This search sought the biaxial strain in the (110) plane giving Pt (fcc) a density of 21.62 g/cm³, within 0.01 g/cm³. All runs used PBEsol with the unnamed plane-wave code. Runs were possible only at -0.5, 0, +0.5 and +1 %.

Run 1 was made at 0 % and gave 21.55 g/cm³. The last value came out too low. As stretching a crystal usually lowers its density, the appropriate side was clear, and -0.5 % produced 21.62 g/cm³. The tolerance was met at this point, and the search for 21.62 g/cm³ was complete.